To find which of 10 crystals of four elements has an effective hole mass of 0.631 mₑ within 0.100 mₑ, I calculated the candidates one by one with mBJ in VASP. Prior to these calculations, the crystal structures were relaxed with r2SCAN. For reference, the candidates and their minimum direct gap, known from earlier calculations, are:

| candidate | structure | minimum direct gap (eV) |
|---|---|---|
| NaLiY2Se4 | Cm | 2.141 |
| Si2GeSnO8 | P-1 | 4.198 |
| La2AlBiO6 | P-6m2 | 3.494 |
| Rb2KAsF6 | Fm-3m | 5.820 |
| BeAl2SiAs4 | I-42m | 1.869 |
| InCdSbS | R3m | 0.611 |
| Ca2ZrHfO6 | Fm-3m | 4.624 |
| LuScSi2O7 | C2/c | 5.511 |
| MgScGaO4 | R3m | 5.428 |
| BaHfAl2O6 | I-42m | 4.848 |

In earlier results for crystals of four elements, the ones whose minimum direct gap is larger mostly have an effective hole mass that is larger. This trend, which I apply only within crystals of four elements, guided the choice.

The effective hole mass of Rb2KAsF6, the first candidate, is 2.801 mₑ. Since the result exceeds the target, the next candidate has a smaller minimum direct gap. I took BeAl2SiAs4 (1.869 eV) and obtained 0.297 mₑ. Drawing a straight line through the two most recent results gives a minimum direct gap of roughly 2.396 eV. I therefore calculated NaLiY2Se4 (2.141 eV), the nearest candidate left, and obtained 0.564 mₑ. That is within the tolerance of the target, and I stopped the search at this crystal.